# The volume per atom of ZrTi2N3 (I4/mmm) as a function of strain along [100] under uniaxial stress

Problem: determine the strain along [100] under uniaxial stress that gives ZrTi2N3 (I4/mmm) a volume per atom of 10.11 Å³ ± 0.01 Å³. Method: PBEsol, as run in Quantum ESPRESSO 7.5. Calculations are available only at the following settings: -4.5, -3, -1.5 and 0 %.

The first run, at 0 %, gives 10.27 Å³. So far the value is too high. It is known that stretching a crystal usually gives it more volume. The search therefore moves to -3 %, with the result 10.11 Å³. This meets the target of 10.11 Å³ within the tolerance. The search is complete.